# Locating the pressure at which Ge2Sb2Te5 (P-3m1) attains a given mean nearest-neighbour distance

Using VASP with rev-vdW-DF2, we determine the pressure at which the mean nearest-neighbour distance of Ge2Sb2Te5 (P-3m1) comes to 2.9836 Å, allowing a tolerance of 0.0030 Å. Runs are limited to 0, 1, 2, 3 and 4 GPa, and no intermediate settings are available.

The initial calculation at 0 GPa yields 2.9989 Å. So far the value is too high. It is known that pressure usually brings the atoms closer together. The search therefore moves to 1 GPa, which gives 2.9842 Å. This agrees with the target of 2.9836 Å within the tolerance, and the search ends after two runs.